We sought the thickness of a film with (11-20) faces at which the mean nearest-neighbour distance of AlCu (WC type) reached 2.542 Å to within 0.002 Å, using EAM calculations in LAMMPS. Runs were possible only at 4.1, 5.5, 6.9 and 8.3 Å.

We started at 4.1 Å, which gave 2.504 Å. Because the first run, at an extreme setting, already gave a value that was too low, the search could only move in one direction. 5.5 Å came next and gave 2.533 Å.

The change was in the right direction but too small, so we went on to 6.9 Å, which gave 2.542 Å. That result lay close enough to the target of 2.542 Å, so no further runs were made.